Task for Ni (fcc): tune the share of Ni replaced by Co until the density of states near the Fermi level hits 0.66 states/eV per atom, within 0.01 states/eV per atom. All runs use MS0 in VASP. Before these calculations, another method, PBEsol, relaxes the crystal structures. The setup allows runs at 0, 50, 87.5 and 100 % and at no other settings.

We start at 50 % and get 0.69 states/eV per atom.

Above target, direction unknown. Second run at 0 %: 1.04 states/eV per atom.

Wrong direction. The next run at 87.5 %, on the opposite side, gives 0.66 states/eV per atom.

The value is close enough to 0.66 states/eV per atom, so the search closes after three runs.